# How we set the volume per atom of Ge3C5 (Cm) by changing the pressure

The question was at which pressure the volume per atom of Ge3C5 (Cm) would reach 12.68 Å³, within 0.06 Å³, and we answered it with GFN1-xTB calculations in tblite 0.8.0. Only the settings 0, 1.5, 3 and 6 GPa are admissible for the calculations.

We started at 0 GPa and got 13.45 Å³.

Since pressure lowers the volume per atom, and our value was too high, we went to 1.5 GPa next. It came out at 13.02 Å³.

The linear estimate from the last two runs put the target at about 2.7 GPa, so we went to 3 GPa, the nearest available setting. That gave 12.70 Å³.

So we had hit the target within the tolerance and stopped.